At which biaxial strain in the (001) plane does the elastic constant C11 of GeO2 (rutile) reach 367 GPa, within 6 GPa? Calculations with PBEsol in Quantum ESPRESSO 7.5 answer this. Sampling is restricted to -3.6, -2.4, -1.2 and 0 %, with nothing in between.

Starting at −1.2 % yields 321 GPa.

With the value below target and no direction yet known, a run at 0 % follows and yields 289 GPa.

Following a straight line through the last two runs leads to about −2.9 %. At −2.4 %, nearest to that, the result is 351 GPa.

Not yet far enough. At −3.6 %, further along, the value is 380 GPa.

Outcome: no setting qualifies. The target, 367 GPa, sits between the results for the adjacent settings −3.6 % and −2.4 %, and both miss the tolerance. Best is −3.6 %, at 380 GPa. A linear estimate places the target near −3.1 %.